## The biaxial strain in the (0001) plane required for a chosen maximum zone-centre phonon frequency without LO shift in ZnCdHgS3 (P3m1)

At which biaxial strain in the (0001) plane does the maximum zone-centre phonon frequency without LO shift of ZnCdHgS3 (P3m1) come to 332 cm⁻¹, to within 1 cm⁻¹? We answer this question with PET-MAD-S 1.6 calculations in UPET. Calculations are available only at the following settings: -2, -1, 0, +1 and +2 %.

A first calculation at +1 % gives a value of 320 cm⁻¹.

The value falls short of the target, but one run does not tell us which way to proceed. We therefore try 0 %, which gives 323 cm⁻¹.

A linear estimate from the last two results places the target near -3.0 %. We therefore run at -2 %, the nearest setting available, and obtain 332 cm⁻¹.

The result is within the tolerance, so the target of 332 cm⁻¹ is met and no further runs are needed.